Which strain along [001] under uniaxial stress brings Si2GeC (Cmm2) to the wanted mean nearest-neighbour distance

I searched for the strain along [001] under uniaxial stress at which the mean nearest-neighbour distance of Si2GeC (Cmm2) is 2.0710 Å, give or take 0.0005 Å, using MACE-MPA-0 in MACE 0.3.16. For the setting itself, the options are limited to 0, +1, +2 and +3 %.

Starting at 0 %, the calculation gave 2.0634 Å.

With the current value too low, and given that stretching a crystal usually moves its atoms apart, the sensible next step was +2 %. It produced 2.0708 Å.

With that, the target of 2.0710 Å is met within the tolerance, and the search is done.